I searched for the pressure at which the calculated minimum optical phonon frequency of In2Ge2O7 (Fd-3m) equals 58.57 cm⁻¹ within 0.70 cm⁻¹. All runs used PBEsol in VASP 6.6.1. Only a fixed set of settings could be run, namely 0, 1.5, 3 and 4.5 GPa.

The first run, at 3 GPa, gave 63.56 cm⁻¹.
Too high a value and no indication of direction led to a second run, at 4.5 GPa, which yielded 66.28 cm⁻¹.
The last two runs, joined by a straight line, point to about 0.2 GPa. I therefore calculated at 0 GPa and obtained 57.27 cm⁻¹.
With the target bracketed by 0 GPa and 3 GPa, I chose 1.5 GPa, which lies in between, and obtained 60.55 cm⁻¹.
This search found no suitable setting. For the neighbouring settings 0 GPa and 1.5 GPa, the results lie on either side of 58.57 cm⁻¹, each outside the tolerance. I take 0 GPa, at 57.27 cm⁻¹, as the closest, and linear interpolation suggests about 0.6 GPa.